Sought: a crystal among 17 crystals of space group P4/mmm whose minimum direct gap is 1.9 eV, within 0.1 eV. The minimum direct gap is obtained with r2SCAN in VASP 6.6.1, for one candidate at a time.

The following table lists the candidates together with their formation energy, taken from earlier calculations.

```
candidate,formation energy (eV/atom)
BaHfSO2,-3.0521
Sr3Zr2SnO9,-3.2307
Ba2SrTi3O9,-3.4646
RbLiH2,-0.0634
Ba2HfGeO6,-3.0637
SrCdO2,-2.0909
YScAl2N4,-1.4180
BaSr2Sn3O9,-2.4871
TaClO2,-2.4707
Pb2TeSe,-0.5619
CsPbIF2,-2.0909
RbKNb2O6,-2.7717
BaHfAl2O6,-3.1948
CsSnIBrCl,-1.4030
HfAl2PbO6,-2.7950
Ba2InSbO6,-2.3933
LaMgNO,-1.9639
```

In the earlier results for crystals of space group P4/mmm, the minimum direct gap was mostly smaller for crystals whose formation energy is higher. This trend guided the order in which candidates were examined.

The first candidate is Sr3Zr2SnO9, and its minimum direct gap comes out as 4.0 eV. The last value lies above the target. Moving to a higher formation energy, CsSnIBrCl (-1.4030 eV/atom) is calculated, and 0.4 eV is obtained. The last value lies below the target. Moving to a lower formation energy, RbKNb2O6 (-2.7717 eV/atom) is calculated, and 1.9 eV is obtained. The target 1.9 eV is thereby met, so this crystal was taken as the one looked for.